Among 9 crystals of space group P3m1, a crystal with a maximum zone-centre phonon frequency without LO shift of 271.67 cm⁻¹ within 20.00 cm⁻¹ is sought. The maximum zone-centre phonon frequency without LO shift is calculated for one candidate at a time, with PET-OMat-S in UPET 0.3.1.

The mean atomic mass is already known for each candidate and is listed below.

| candidate | mean atomic mass (u) |
|---|---|
| Cd4Hg2Se3S3 | 98.66 |
| HfMoN | 96.15 |
| Ga6PN5 | 43.28 |
| GaIn5As3P3 | 80.13 |
| Ta2NbN3 | 82.80 |
| NiCu3Pt | 88.88 |
| AlGa2B3N6 | 23.57 |
| ZrHfVN3 | 60.45 |
| AlIn2P2N | 55.43 |

The choice is guided by earlier results for crystals of space group P3m1, in which a higher mean atomic mass mostly came with a lower maximum zone-centre phonon frequency without LO shift.

For GaIn5As3P3, the first candidate, a maximum zone-centre phonon frequency without LO shift of 312.88 cm⁻¹ is obtained. With the result too high, Ta2NbN3 is calculated next, as its mean atomic mass of 82.80 u is higher. The value obtained is 665.54 cm⁻¹. A step away from the target is seen for Ta2NbN3, against the rule of thumb. The mean atomic mass is thus not all that matters. The search is resumed. As the last value lies above the target, Cd4Hg2Se3S3, with a higher mean atomic mass of 98.66 u, follows. It yields 262.03 cm⁻¹. The crystal sought is thereby found, and no further candidates are examined.